The question in this section is which of 11 crystals that contain gallium has a minimum direct gap of 3.522 eV, to within 0.100 eV. The minimum direct gap was calculated one candidate at a time with revPBE in SIESTA 5.4.2. The formation energy of each candidate is already known from earlier calculations and is listed in the table below.

| candidate | structure | formation energy (eV/atom) |
|---|---|---|
| GaInN2 | P3m1 | −0.12 |
| AlGaIn4N6 | Cm | −0.24 |
| Ga4TeSe2S | Cm | −0.46 |
| Ga2InAsP2 | Imm2 | −0.33 |
| ScAlGa2N4 | P-42m | −0.95 |
| AlGa5P6 | Cm | −0.46 |
| GaInO3 | R32 | −1.48 |
| YScGaN3 | I4mm | −1.17 |
| LuGa3O6 | R3 | −2.04 |
| GaAlN2 | R-3m | −0.60 |
| ScGaO3 | R32 | −2.51 |

Previous results indicate that, for crystals that contain gallium, those with a higher formation energy tend to have a smaller minimum direct gap. I used this to select the candidates.

The first candidate is Ga4TeSe2S, and its minimum direct gap comes out as 0.832 eV.

The value is below the target, so the next candidate has a lower formation energy. This is ScGaO3 (−2.51 eV/atom), which gives 3.532 eV.

This is within the tolerance, so this crystal is the one that was being looked for.